**Maximum zone-centre phonon frequency without LO shift of ZrGeO4 (I4_1/a) as a function of biaxial strain in the (100) plane**

To locate the biaxial strain in the (100) plane that brings the maximum zone-centre phonon frequency without LO shift of ZrGeO4 (I4_1/a) to 810.65 cm⁻¹ (tolerance 1.00 cm⁻¹), we carried out a series of r2SCAN calculations with the unnamed plane-wave code. Calculations are available only at the following settings: -1.6, -0.8, 0, +0.8 and +1.6 %.

The first setting, 0 %, gives a value of 794.04 cm⁻¹. As the result lies below the target and a single run does not indicate which way to proceed, we tried +0.8 %, which gives 787.22 cm⁻¹. A linear estimate from the last two results places the target near −1.95 %. At the closest available setting, −1.6 %, we obtain 811.03 cm⁻¹. With the target of 810.65 cm⁻¹ reproduced within the tolerance, the search is complete.